## Screening films that contain selenium by their electron affinity

Suppose we want a crystal with an electron affinity of 3.119 eV, give or take 0.030 eV, among 14 films that contain selenium. We calculate the electron affinity of the candidates one by one with HSE06, using VASP. We begin with what earlier calculations tell us: the band gap of every candidate, shown in the table below.

```json
[
  {"candidate": "Zn4CdTeSe4(11-20)", "crystal structure": "R3m", "film": "4.1 Å", "band gap (eV)": 3.25},
  {"candidate": "Zn4CdTe4Se(100)", "crystal structure": "Imm2", "film": "8.6 Å", "band gap (eV)": 2.55},
  {"candidate": "ZnSe(11-20)", "crystal structure": "R3m", "film": "10.0 Å", "band gap (eV)": 2.90},
  {"candidate": "CdSn4Se5(110)", "crystal structure": "I4/m", "film": "13.2 Å", "band gap (eV)": 0.94},
  {"candidate": "Pb3TeSe2(110)", "crystal structure": "P2/m", "film": "3.8 Å", "band gap (eV)": 0.81},
  {"candidate": "Zn3Hg2Se5(100)", "crystal structure": "Imm2", "film": "4.1 Å", "band gap (eV)": 2.67},
  {"candidate": "Ba2HfSe4(100)", "crystal structure": "I4/mmm", "film": "12.8 Å", "band gap (eV)": 1.40},
  {"candidate": "SnPb4TeSe4(010)", "crystal structure": "R3m", "film": "8.7 Å", "band gap (eV)": 1.42},
  {"candidate": "Cd2SeS(110)", "crystal structure": "I-42d", "film": "6.3 Å", "band gap (eV)": 2.54},
  {"candidate": "ZnAl4As4Se(11-20)", "crystal structure": "R3m", "film": "8.0 Å", "band gap (eV)": 1.98},
  {"candidate": "Zn2BeTeSe2(11-20)", "crystal structure": "P3m1", "film": "9.9 Å", "band gap (eV)": 2.86},
  {"candidate": "Ag2SiSe3(100)", "crystal structure": "Cmc2_1", "film": "12.0 Å", "band gap (eV)": 2.15},
  {"candidate": "Zn4BeTe2Se3(100)", "crystal structure": "Imm2", "film": "8.1 Å", "band gap (eV)": 2.63},
  {"candidate": "Mg6Se5S(010)", "crystal structure": "C2/m", "film": "5.7 Å", "band gap (eV)": 1.02}
]
```

Our choice was guided by earlier results for films that contain selenium, which show that those with a larger band gap mostly have a smaller electron affinity.

1. First we calculate SnPb4TeSe4(010), which gives 3.376 eV.
2. That is too high. The next candidate should have a larger band gap, so we choose Ag2SiSe3(100), with 2.15 eV, and obtain 3.877 eV.
3. The result for Ag2SiSe3(100) moved away from the target, against the rule of thumb. So the band gap is not all that counts, and we continue the search. We need to bring the value down, so the next crystal should have a larger band gap. We pick Zn4CdTeSe4(11-20) (3.25 eV) and get 3.099 eV.

That matches the target of 3.119 eV, and so this crystal is the one sought. The search took three runs in total.